Which of 10 crystals that contain tungsten has a volume per atom of 15.3 Å³, within 0.2 Å³? To answer this, the volume per atom of one candidate after another is calculated with r2SCAN in VASP. The mean atomic mass is already known for each candidate and is listed in the following table.

```
candidate          mean atomic mass (u)
HfWSiGeO8 (P-1)                    49.3
TiRuWN3 (Pm)                       62.5
CrWO6 (P2_1)                       41.5
CrW2MoC4 (Pmm2)                    70.5
WMo (Cmme)                        139.9
RuW7 (Im-3m)                      173.5
BaSrZnWO6 (F-43m)                  57.0
TaAgW2 (Cmm2)                     164.1
TiW2CN2 (P-6m2)                    75.9
Pt3W2Ge (Cm)                      170.9
```

Earlier results for crystals that contain tungsten show that those with a higher mean atomic mass mostly have a larger volume per atom. This trend guides the choice of the next candidate.

1. We begin with BaSrZnWO6, for which the calculation gives 13.1 Å³.
2. The result lies below the target, so the next choice is TiW2CN2, with a higher mean atomic mass of 75.9 u. This gives 10.1 Å³.
3. The result for TiW2CN2 went in the opposite direction to what the rule of thumb suggests, so the mean atomic mass is not the whole story. We go on with the search. As the result falls short of the target, we turn to a crystal with a higher mean atomic mass, namely RuW7 (173.5 u), which yields 15.5 Å³.

This crystal is therefore the one that was looked for, and the search ends here.